The task: find the biaxial strain in the (0001) plane at which HfSeS (P3m1) has a minimum direct gap of 1.24 eV, to within 0.01 eV. Each run is an r2SCAN+D3(BJ) calculation in GPAW 26.7.0. Only the settings -1.5, 0, +1.5 and +3 % are available for runs.

We start at +3 % and get 1.51 eV. The first result, taken at an end of the range, was too high. That leaves settings on one side only, so we go on with 0 %, which yields 1.33 eV.

A straight line through the last two runs reaches the target at about -1.5 %. The nearest available setting is -1.5 %, which gives 1.24 eV. That is close enough to 1.24 eV, so we stop.